## Selecting from crystals that contain zinc by density

Among 12 crystals that contain zinc, one with a density of 4.9 g/cm³, within 0.2 g/cm³, is sought. Candidates are calculated one at a time with PBE in VASP. For all candidates the mean atomic mass is known beforehand:

| candidate | mean atomic mass (u) |
|---|---|
| Zn4SiGeO8 (I-4) | 35.0 |
| V2ZnSe4 (spinel) | 69.0 |
| Ca2Zn2CdO5 (R3m) | 40.3 |
| Zn3Ag (P-6m2) | 76.0 |
| HgZnTe2 (P4/mmm) | 130.3 |
| Zn2Cd3SeS4 (R3m) | 67.5 |
| Na2MnZnAs2 (P-4m2) | 52.7 |
| Zn3Cu2Au7 (P-62m) | 141.8 |
| MgZn2SeS2 (I-4m2) | 49.7 |
| Zn3Cd2HgS6 (P1) | 67.8 |
| Mg5ZnO6 (P2/m) | 23.6 |
| ZnSnCl6 (R-3) | 49.6 |

Among crystals that contain zinc, a higher mean atomic mass mostly goes with a higher density, according to earlier results. The search uses this.

The first result, for Zn2Cd3SeS4, is 4.6 g/cm³.

Too low. Moving to a higher mean atomic mass, the next candidate is Zn3Cd2HgS6 (67.8 u), which yields 4.9 g/cm³.

Being close enough to 4.9 g/cm³, this crystal ends the search.